# On the biaxial strain in the (11-20) plane required for a chosen in-plane stress in Al5Ga3As8 (P3m1)

For Al5Ga3As8 (P3m1), the in-plane stress is to be brought to -2.591 GPa, within 0.300 GPa, by varying the biaxial strain in the (11-20) plane. Calculations with GFN1-xTB in tblite supply the values. Results can be obtained at -2.4, -1.2, +1.2 and +2.4 %, but not at intermediate settings.

A first calculation at -1.2 % yields -1.377 GPa.

The value so far is too high. Since more stretching needs more tensile stress, the next setting is -2.4 %. It gives -2.465 GPa.

With the target at -2.591 GPa, the result falls within the tolerance. The search therefore stops.